Which of 10 crystals that contain nitrogen has an effective electron mass of 0.97 mₑ, to within 0.04 mₑ? The effective electron mass is calculated for one candidate after another with LDA in Quantum ESPRESSO 7.5. The crystal structures used here had been relaxed beforehand with PBE+D3(BJ). Each candidate's band gap, taken from earlier calculations, appears in the following table.

| candidate | band gap (eV) |
|---|---|
| ZrTi3N4Cl4 (Cmm2) | 0.746 |
| HfIN (R-3m) | 0.847 |
| B4PN3 (P-6m2) | 0.314 |
| Al2PN (P-6m2) | 0.302 |
| Zr2BrN2Cl (R3m) | 1.539 |
| LaNbN2Cl2 (R3m) | 1.645 |
| HfTi3N4Cl4 (Cmm2) | 0.741 |
| ZrNCl (R-3m) | 1.700 |
| HfNCl (R-3m) | 2.108 |
| HfBrN (R-3m) | 1.760 |

Guiding the choice is a rule from earlier results for crystals that contain nitrogen: a larger band gap mostly comes with a larger effective electron mass.

1. A first calculation on ZrTi3N4Cl4 yields 0.39 mₑ.
2. The value lies below the target. A candidate with a larger band gap is needed. Zr2BrN2Cl, at 1.539 eV, gives 0.87 mₑ.
3. Joining the last two results by a straight line gives a band gap of about 1.704 eV. ZrNCl, with 1.700 eV, is nearest among those left and yields 0.87 mₑ.
4. Since the result is too low, HfBrN is chosen next for its larger band gap of 1.760 eV, and it gives 0.97 mₑ.

The search is complete after four runs, since this crystal meets the target.